### Finding a crystal with a target band gap among crystals of space group Cm that contain selenium

Which of 15 crystals of space group Cm that contain selenium has a band gap of 0.299 eV, within 0.070 eV? We calculate the band gap for one candidate at a time, with PBE in SIESTA.

The mean atomic mass of every candidate is already known:

```
candidate	mean atomic mass (u)
MgFeSe2	59.5
K2Na3Ag3Se4	65.6
Mg3ZnCd2Se3S3	58.0
Cd5Te4Se	115.1
Hg4Se3S	133.9
Pb3TeSeS	143.4
Bi3SbTe5Se	146.6
Zr4Se3S5	63.5
Mg8TeSeS6	37.1
Mg5Zn3TeSeS6	44.8
HgPb4SeS4	123.7
Zn3HgSe2S2	77.3
BiSb3Te4Se2	124.3
Ag2As2TeSe2S3	74.7
MgMnSe2	59.3
```

For crystals of space group Cm that contain selenium, earlier results suggest that the band gap is mostly smaller when the mean atomic mass is higher. We let this guide the search.

Candidate one is Hg4Se3S, and its band gap is 0.000 eV.

Too low. We pick a crystal with a lower mean atomic mass, HgPb4SeS4 (123.7 u), and get 0.808 eV.

A linear estimate from the last two results points to a mean atomic mass near 130.1 u. The closest remaining candidate is BiSb3Te4Se2, at 124.3 u, which gives 0.310 eV.

That matches 0.299 eV closely enough, and we have found our crystal.